## Finding a suitable effective hole mass among crystals that contain yttrium

The task is to find, among 12 crystals that contain yttrium, a crystal whose effective hole mass is 0.4 mₑ, to within 0.1 mₑ. Each candidate is calculated in turn with r2SCAN in the unnamed code. We begin with what is already known. Earlier calculations provide the band gap for every candidate, and these values are collected here.

```
candidate	structure	band gap (eV)
YAl3Ga2N6	Cm	2.9
LaY3Al4O12	Im-3m	3.6
YAl2BiO6	R32	3.2
YAlGa6N8	C2/m	0.6
Y2Cu2SeSO2	Imma	1.8
Y2Au2SO3	Pm	2.7
Y2ScAlO6	P-6m2	3.6
Lu2YAlN4	R3m	0.6
YS2	C2/m	2.2
YV2GaO8	I-4	2.3
YAlO3	P6_3/mmc	4.4
PaYO4	I4_1/amd	3.2
```

For crystals that contain yttrium, a larger band gap has mostly gone together with a larger effective hole mass in earlier results. We use this to decide which candidate to try.

For the first candidate, PaYO4, the effective hole mass is 1.1 mₑ. Too high. Y2Cu2SeSO2, with a smaller band gap of 1.8 eV, comes next. It yields 0.8 mₑ. This is too high, so a crystal with a smaller band gap comes next: YAlGa6N8, with 0.6 eV. It gives 0.4 mₑ. Since the result lies within the tolerance of the target, this is the crystal we were searching for.